**Which of the crystals that contain phosphorus came closest to the wanted density of states near the Fermi level**

In this example we had 11 crystals that contain phosphorus and wanted to find one with a density of states near the Fermi level of 0.406 states/eV per atom, within 0.020 states/eV per atom. We calculated the density of states near the Fermi level with PBEsol in FLEUR, one candidate at a time. As a first step, done beforehand, the crystal structures had been relaxed with LDA.

We already had the mean atomic mass of all candidates, as shown in the table below.

| candidate | mean atomic mass (u) |
|---|---|
| FeP (zinc blende) | 43.41 |
| Fe4P (Pm-3m) | 50.87 |
| AlIn2AsP2 (P-3m1) | 65.58 |
| GaIn2AsP2 (P-3m1) | 72.71 |
| Cu2Ag2PF (P4mm) | 65.47 |
| CoNiP2 (P4/mmm) | 44.89 |
| Nb2AsP (Imm2) | 72.93 |
| MnNiP (P-62m) | 48.20 |
| Mg2PbPBr3 (P4/mmm) | 75.21 |
| Mg2SnPBr3 (P4/mmm) | 62.57 |
| WP (WC type) | 107.41 |

Among crystals that contain phosphorus, a higher mean atomic mass had mostly gone together with a lower density of states near the Fermi level in earlier results. This pattern helped us decide which candidate to try.

1. The first candidate was Mg2PbPBr3, and its density of states near the Fermi level came out as 0.125 states/eV per atom.
2. Too low. We moved to a crystal with a lower mean atomic mass and chose Fe4P, at 50.87 u. Its result was 1.261 states/eV per atom.
3. We drew a straight line through the last two results. It reached the target at a mean atomic mass of about 69.19 u, so we took GaIn2AsP2, the closest remaining candidate at 72.71 u. It gave 0.455 states/eV per atom.
4. The last two results defined a straight line, which met the target at a mean atomic mass of about 74.04 u. We chose Nb2AsP (72.93 u) as the closest match and obtained 0.168 states/eV per atom.

After four runs, the search ended without finding the crystal. The results, together with the rule we followed, put its mean atomic mass between 72.71 u and 72.93 u. None of the remaining candidates lay in that window. The nearest value we obtained was 0.455 states/eV per atom, for GaIn2AsP2.